Finding the biaxial strain in the (001) plane at which ZrHf3Se2S6 (Pm) reaches a target minimum direct gap

Task: find the biaxial strain in the (001) plane that gave ZrHf3Se2S6 (Pm) a minimum direct gap of 0.804 eV, to within 0.007 eV. The calculations were done with PBE+D3(BJ) in GPAW 26.7.0. Only 0, +1.5, +3 and +4.5 % were open to calculation, so the answer had to be chosen from among these values.

The first run, at +1.5 %, gave 0.722 eV.

Too low, but one run alone did not reveal which way to move. A run at +4.5 % followed and gave 0.804 eV.

With the result inside the tolerance around the target of 0.804 eV, the search finished after two runs.